## Thickness of a film with (001) faces required for a target density of states near the Fermi level in Tc (fcc)

At which thickness of a film with (001) faces does the density of states near the Fermi level of Tc (fcc) reach 1.220 states/eV per atom, within 0.006 states/eV per atom? This is answered with PBE calculations in Quantum ESPRESSO. Runs are available only at 3.9, 7.7, 11.6 and 15.5 Å.

At 3.9 Å the result is 1.283 states/eV per atom. Run one sat at the edge of the available settings and came out too high. With one side left to search, 11.6 Å is next. Result: 1.221 states/eV per atom. The run at 11.6 Å meets the target of 1.220 states/eV per atom with 1.221 states/eV per atom, after two runs.